### Selection among crystals of space group Pm-3 by density

Among 10 crystals of space group Pm-3 we look for a crystal whose density is 10.113 g/cm³ to within 0.100 g/cm³. Each candidate is calculated separately with PBEsol, using VASP 6.6.1. Known mean atomic masses of the candidates:

```json
[
  {"candidate": "Ti6AlNi", "mean atomic mass (u)": 46.61},
  {"candidate": "Ti6CuIr", "mean atomic mass (u)": 67.87},
  {"candidate": "Ti6AuIr", "mean atomic mass (u)": 84.55},
  {"candidate": "V6PdPt", "mean atomic mass (u)": 75.89},
  {"candidate": "Nb6AlIn", "mean atomic mass (u)": 87.40},
  {"candidate": "Nb6AlAs", "mean atomic mass (u)": 82.42},
  {"candidate": "Ti6AgIr", "mean atomic mass (u)": 73.41},
  {"candidate": "V6NiGe", "mean atomic mass (u)": 54.62},
  {"candidate": "Nb6AlPt", "mean atomic mass (u)": 97.44},
  {"candidate": "PtMo6Si", "mean atomic mass (u)": 99.86}
]
```

For crystals of space group Pm-3, earlier results indicate that a higher mean atomic mass mostly goes with a higher density. The search uses this relation.

For Ti6AuIr, chosen first, the result is 9.030 g/cm³. Since the value falls short of the target, we turn to a crystal with a higher mean atomic mass, Nb6AlPt (97.44 u). Its result is 9.579 g/cm³. The result is below the target. The next candidate should have a higher mean atomic mass, and PtMo6Si (mean atomic mass 99.86 u) gives 11.167 g/cm³. Taken together, the results so far and the rule that guided the search place the wanted crystal at a mean atomic mass between 97.44 u and 99.86 u. None of the untried candidates falls in that range, so the search ends without a match. The closest result was that of Nb6AlPt, at 9.579 g/cm³.